At which biaxial strain in the (001) plane does the density of B2PN (P-4m2) reach 3.15 g/cm³, within 0.01 g/cm³? This question is answered by calculations with PET-OMat-S in UPET 0.3.1. Calculations can be carried out only at the following settings: 0, +0.8, +1.6 and +2.4 %.

A first calculation is made at +1.6 %. The result is 3.07 g/cm³.
Because the current value is too low and stretching a crystal usually lowers its density, the setting is moved accordingly. The run at 0 % gives 3.15 g/cm³.
The target of 3.15 g/cm³ is reached at 0 %, with 3.15 g/cm³, after two runs in total.